Using PySCF 2.15.1 and B3LYP, we sought the strain along [0001] under uniaxial stress at which the band gap of WMoSe3S (P3m1) comes to 1.795 eV, with a tolerance of 0.020 eV. Relaxation of the structures was done earlier with rev-vdW-DF2. The calculations are limited to -3, -1.5, 0, +1.5 and +3 %.

Starting at 0 %, we obtain 1.657 eV. Since the value is too low and one run leaves the direction open, we test −3 % and get 1.485 eV.

From a straight line through the last two runs, the estimate is +2.4 %. The run at +3 %, nearest to it, gives 1.791 eV. The result is within tolerance, which ends the search after three runs.

The full sequence of runs is given below.

```json
[
  {"strain (%)": 0, "band gap (eV)": 1.657},
  {"strain (%)": -3, "band gap (eV)": 1.485},
  {"strain (%)": 3, "band gap (eV)": 1.791}
]
```